Calculations with vdW-DF-cx in SIESTA serve to find the thickness of a film with (010) faces that brings the minimum direct gap of Na2SeO4 (Fddd) to 3.35 eV, to within 0.02 eV. The crystal structures had been relaxed beforehand with r2SCAN. Calculations are available only at 5.2, 7.8, 10.4 and 12.9 Å, so the answer must be chosen from these settings.

The first run, at 7.8 Å, gives 3.40 eV. The result lies above the target, but one run cannot tell which way the setting should move. A run at 12.9 Å gives 3.25 eV. The runs at 7.8 Å and 12.9 Å fall on either side of the target. A run at 10.4 Å, lying between the two, gives 3.36 eV. This agrees with the target of 3.35 eV within the tolerance, so the search ends after three runs.